Strain along [100] under uniaxial stress as a control on the density of CoB (Pnma)

The aim is to find the strain along [100] under uniaxial stress at which CoB (Pnma) attains a density of 7.809 g/cm³, to within 0.005 g/cm³. Calculations with PBEsol in VASP 6.6.1 provide the answer. Only the settings -3.6, -2.4, -1.2 and 0 % enter the calculations, so the answer must come from among them.

A first run at 0 % returns 7.702 g/cm³.

The current result is too low, and stretching a crystal usually lowers its density. The next run therefore uses -2.4 % and yields 7.774 g/cm³.

The linear estimate from the last two runs points to about -3.6 %. We run the nearest available setting, -3.6 %, and obtain 7.811 g/cm³.

With this result inside the tolerance, the search concludes.

The runs discussed above appear in order in the following table.

| strain (%) | density (g/cm³) |
|---|---|
| 0 | 7.702 |
| -2.4 | 7.774 |
| -3.6 | 7.811 |